For HfWCN (P3m1), we look for the strain along [0001] under uniaxial stress at which the volume per atom equals 11.07 Å³ within a tolerance of 0.01 Å³. The answer is found by running PBEsol calculations in GPAW 26.7.0 at several settings. Calculations in this data set can be run only at 0, +0.5, +1 and +1.5 %, and no intermediate settings are available.

The initial run is made at 0 % and gives 11.03 Å³.

The value so far was too low, and since stretching a crystal usually gives it more volume, the search moved to +0.5 %, which gave 11.07 Å³. As this lies within the tolerance of the target, the search ended at this point.